### Among crystals that contain gold: a crystal with a target product of resistivity and mean free path

For 9 crystals that contain gold, a product of resistivity and mean free path of 12.13 ×10⁻¹⁶ Ω m² is sought, within 0.20 ×10⁻¹⁶ Ω m². One candidate at a time is calculated, using r2SCAN in the unnamed code.

The volume per atom of each candidate is known from earlier calculations. The values are listed below.

```
candidate     structure  volume per atom (Å³)
Au3Pt             P-6m2                 16.93
ZnAu3              Cmmm                 16.81
NiAuPdSn           P3m1                 18.09
BaAuSi2Ge          I4mm                 21.51
In2Cu2Au           P3m1                 17.82
CuAuPdSn2          P3m1                 19.03
Nb3Au              Cmmm                 17.71
AuPt3            I4/mmm                 15.80
MgAuSn     half-Heusler                 22.27
```

The choice is guided by earlier results for crystals that contain gold. In these, a larger volume per atom mostly went with a larger product of resistivity and mean free path.

1. The first candidate is Nb3Au. Its product of resistivity and mean free path comes out as 9.30 ×10⁻¹⁶ Ω m².
2. Too low a value is found. Next comes CuAuPdSn2, whose volume per atom is larger, at 19.03 Å³. The result is 13.39 ×10⁻¹⁶ Ω m².
3. A linear estimate points to a volume per atom of about 18.62 Å³. Among the remaining crystals, NiAuPdSn is closest (18.09 Å³). For it, 12.50 ×10⁻¹⁶ Ω m² is found.
4. From a straight line through the last two results, about 17.70 Å³ is expected for the volume per atom. In2Cu2Au is nearest among those left, with 17.82 Å³. It gives 12.22 ×10⁻¹⁶ Ω m².

The target of 12.13 ×10⁻¹⁶ Ω m² is met by this crystal. The search stops here.